# Finding the strain along [001] under uniaxial stress that gives BiClO (P4/nmm) the wanted volume per atom

Problem: at which strain along [001] under uniaxial stress does the volume per atom of BiClO (P4/nmm) reach 18.49 Å³, to within 0.02 Å³? We answer this with MACE-MPA-0+D3(BJ) calculations in MACE. Keep in mind that calculations are available only at -2, -1, 0, +1 and +2 %, so the answer has to be one of these settings.

The first run, at 0 %, gives 18.58 Å³. So far the result is too high. Recall that stretching a crystal usually gives it more volume. Following that, we try -1 % next and obtain 18.48 Å³. This meets the target of 18.49 Å³ within the tolerance, so no further runs are needed.